Calculations with UPET at the PET-OMat-S level are used to find the strain along [111] under uniaxial stress at which RuSi (P2_13) has a uniaxial stress of 9.1 GPa ± 0.9 GPa. The permitted settings are -3, -1.5, +1.5 and +3 %. No other values can be requested.

A first calculation at −1.5 % gives −4.6 GPa. Value so far: too low. Physically, more stretching needs more tensile stress. The search therefore moves to +1.5 %, with the result 4.5 GPa. A straight line through the last two runs reaches the target at about +3.0 %. The nearest available setting is +3 %, which gives 8.6 GPa. That lies within the tolerance, so no further runs are made.

Table of runs, in the order performed:

```json
[
  {"strain (%)": -1.5, "uniaxial stress (GPa)": -4.6},
  {"strain (%)": 1.5, "uniaxial stress (GPa)": 4.5},
  {"strain (%)": 3, "uniaxial stress (GPa)": 8.6}
]
```